Screening crystals that contain arsenic for a given maximum zone-centre phonon frequency without LO shift

We have 10 crystals that contain arsenic and want one with a maximum zone-centre phonon frequency without LO shift of 229.22 cm⁻¹, give or take 10.00 cm⁻¹. The maximum zone-centre phonon frequency without LO shift is calculated with PW91, using GPAW, for one crystal at a time. The table below lists the mean nearest-neighbour distance of each candidate, taken from earlier calculations.

| candidate | mean nearest-neighbour distance (Å) |
|---|---|
| Al4SbAs3 (P-43m) | 2.520 |
| GaInAs2 (P-4m2) | 2.553 |
| AlBAs2 (R3m) | 2.198 |
| GaInAsP (P3m1) | 2.511 |
| Al2AsP (R3m) | 2.409 |
| BAs (wurtzite) | 2.079 |
| GaInAsP (Pmm2) | 2.490 |
| GaAs (wurtzite) | 2.492 |
| Ga3As2P (Imm2) | 2.433 |
| Ga2AsP (R3m) | 2.424 |

Among crystals that contain arsenic, a larger mean nearest-neighbour distance has mostly gone with a lower maximum zone-centre phonon frequency without LO shift in earlier results. This tells us where to look first. We start with Al2AsP. Its maximum zone-centre phonon frequency without LO shift is 409.35 cm⁻¹. Too high. We therefore choose GaInAs2, with a larger mean nearest-neighbour distance of 2.553 Å, and obtain 230.69 cm⁻¹. That is within the tolerance, so this crystal is the one we wanted.